**Search among films with (001) faces that contain copper for a crystal with a set surface energy**

It is to be found which of 9 films with (001) faces that contain copper reaches a surface energy of 1.41 J/m² to within 0.02 J/m². For this, MEAM calculations in LAMMPS 22 Jul 2025 are run on one candidate at a time.

The following table lists the mean nearest-neighbour distance of the candidates, taken from earlier calculations.

```
candidate    crystal structure    film  mean nearest-neighbour distance (Å)
NiCu4(001)                C2/m  16.3 Å                               2.5078
Cu(001)                    fcc  10.7 Å                               2.5262
Co3Cu2(001)               Immm  19.0 Å                               2.4720
CoCu2(001)              I4/mmm  22.0 Å                               2.5225
Co2Cu(001)                C2/m  11.3 Å                               2.4684
CoCu5(001)                P2/m   6.2 Å                               2.5155
NiCu(001)                 C2/m  11.5 Å                               2.4822
Cu2Pt(001)              I4/mmm   4.9 Å                               2.5807
CoCu3(001)                Cmcm   5.3 Å                               2.4984
```

Among films with (001) faces that contain copper, a larger mean nearest-neighbour distance has mostly been found together with a lower surface energy in earlier results. The choice of the next candidate is guided by this.

1. A first calculation was made for CoCu5(001), giving 1.20 J/m².
2. Since the result was too low, Co3Cu2(001) was chosen next for its smaller mean nearest-neighbour distance of 2.4720 Å. A value of 1.54 J/m² was obtained.
3. According to a straight line through the last two results, a mean nearest-neighbour distance of about 2.4886 Å is needed. The nearest remaining candidate, NiCu(001) (2.4822 Å), gave 1.74 J/m².
4. With NiCu(001), the result moved in the wrong direction, contrary to the rule of thumb. The mean nearest-neighbour distance alone is evidently not decisive, and the search was carried on. Since the result was too high, NiCu4(001) was chosen next for its larger mean nearest-neighbour distance of 2.5078 Å. A value of 1.41 J/m² was obtained.

The result matches the target, 1.41 J/m², and this crystal is accepted. The search is completed after four runs.